From a set of 9 crystals of space group R3, a crystal with an effective electron mass of 0.58 mₑ, allowing a deviation of 0.02 mₑ, is to be found. Each candidate is calculated individually in SIESTA 5.4.2 at the WC level. The geometries are those obtained from an earlier relaxation with PBE.

The band gap of each candidate, known from earlier calculations, is listed below.

| candidate | band gap (eV) |
|---|---|
| ScIn3O6 | 1.9 |
| ScAl2InO6 | 3.3 |
| Al2GaInO6 | 2.9 |
| AlIn3O6 | 1.4 |
| Sc2AlGaO6 | 4.4 |
| LuIn3O6 | 1.6 |
| ScAl2GaO6 | 4.3 |
| MgTi2ZnO6 | 3.3 |
| AlGaIn2O6 | 1.7 |

The choice of candidates is guided by earlier results for crystals of space group R3, in which a larger band gap mostly goes with a larger effective electron mass.

For LuIn3O6, the first candidate, the calculated effective electron mass is 0.21 mₑ. The last result falls short of the target. A candidate with a larger band gap is therefore calculated: ScIn3O6 (1.9 eV), which yields 0.25 mₑ. A linear estimate from the last two results places the target near a band gap of 4.4 eV. The closest remaining candidate is Sc2AlGaO6, at 4.4 eV, which yields 0.59 mₑ. This is within the tolerance around the target of 0.58 mₑ, so this crystal is the one sought. The search is ended after three runs.